# Which of the crystals that contain nickel has the required density

We seek, among 11 crystals that contain nickel, a crystal whose density is 5.5 g/cm³ to within 0.5 g/cm³. Each candidate is calculated in turn using PBE in CP2K 2026.2.

Known values of the mean atomic mass for the candidates are as follows.

```
candidate     structure  mean atomic mass (u)
NiPdRu6Si4           Pm                  73.7
Ni3Ir3Si2Ge         P-6                  97.9
Zr3NiSi4             Pm                  55.6
NbNiCu2           F-43m                  69.7
Ni2Pd2Si3Ge          Pm                  60.9
NiW3              Fm-3m                 152.6
Ti2Ni             P-3m1                  51.5
Ni3PtGe4             Pm                  82.7
CoNi2Sn6         I4/mmm                  98.7
NiAg3        Cu3Au type                  95.6
NiIr3        Cu3Au type                 158.8
```

In earlier results for crystals that contain nickel, crystals with a higher mean atomic mass mostly have a higher density. This rule, which applies to crystals that contain nickel, directs the search.

A first calculation, for Ni3PtGe4, yields a density of 9.3 g/cm³. The value exceeds the target, so the choice moves to a lower mean atomic mass. Ti2Ni (51.5 u) gives 5.7 g/cm³. The result meets the target of 5.5 g/cm³, so this is the crystal that was looked for.